# Searching among crystals of two elements for a target bulk modulus

The task is to find, among 10 crystals of two elements, one whose bulk modulus is 179.6 GPa to within 2.0 GPa. Each candidate is calculated in turn with RPBE+D3 in GPAW 26.7.0. For each candidate, the mean nearest-neighbour distance is known from previous calculations. We list these values first.

| candidate | mean nearest-neighbour distance (Å) |
|---|---|
| InSb (zinc blende) | 2.85 |
| InSb (wurtzite) | 2.85 |
| AlSb (zinc blende) | 2.68 |
| GaSb (zinc blende) | 2.68 |
| GaN (zinc blende) | 1.99 |
| CdTe (wurtzite) | 2.84 |
| GaP (zinc blende) | 2.39 |
| AlAs (wurtzite) | 2.47 |
| GaAs (wurtzite) | 2.48 |
| GaAs (zinc blende) | 2.49 |

The search is guided by a trend seen in earlier results for crystals of two elements, where a larger mean nearest-neighbour distance mostly goes with a lower bulk modulus. For GaP, our first candidate, the calculation gives 81.5 GPa. Too low. We therefore choose GaN, with a smaller mean nearest-neighbour distance of 1.99 Å, and obtain 180.3 GPa. This crystal is the one we were looking for, since its result lies within the tolerance of the target.